**NbWO4 (Cmmm) and the biaxial strain in the (001) plane needed for a target volume per atom**

This search asks which biaxial strain in the (001) plane gives NbWO4 (Cmmm) a volume per atom of 11.721 Å³, to within 0.040 Å³. Each step is a PBE calculation in CP2K 2026.2. We can compute the crystal only at 0, +1.2, +2.4 and +3.6 %.

A first calculation at 0 % yields 11.611 Å³.

The value so far is too low. Since stretching a crystal usually gives it more volume, the next run moves to +1.2 %, which gives 11.791 Å³.

Between 0 % and +1.2 %, which are adjacent settings, the result passes through 11.721 Å³ somewhere, but neither setting lands close enough. +1.2 % gets nearest, at 11.791 Å³. A straight-line estimate places the crossing at about +0.7 %.